We look for a density of states near the Fermi level of 0.49 states/eV per atom, to within 0.01 states/eV per atom, among 8 crystals that contain boron, calculating the candidates one by one with r2SCAN+rVV10 in VASP. The crystal structures had been relaxed with PBE before these calculations.

Each candidate comes with a known mean atomic mass, as listed below.

| candidate | structure | mean atomic mass (u) |
|---|---|---|
| CrMoB4 | P6/mmm | 31.86 |
| CrCoB8 | C2/m | 19.74 |
| Fe3NiB4 | Cm | 33.68 |
| YFe2B2 | I4/mmm | 44.44 |
| BP | rock salt | 20.89 |
| BP | WC type | 20.89 |
| InBSbP | Pmm2 | 69.59 |
| VSi2B | R3m | 29.48 |

For crystals that contain boron, earlier results suggest that the density of states near the Fermi level is mostly higher where the mean atomic mass is higher. We let this guide the search.

1. The first candidate is BP (rock salt), and its density of states near the Fermi level comes out as 0.35 states/eV per atom.
2. The value is too low. YFe2B2 has a higher mean atomic mass, namely 44.44 u, so it comes next, giving 0.49 states/eV per atom.

Its value matches the target of 0.49 states/eV per atom within the tolerance, so this is the crystal the search was meant to find.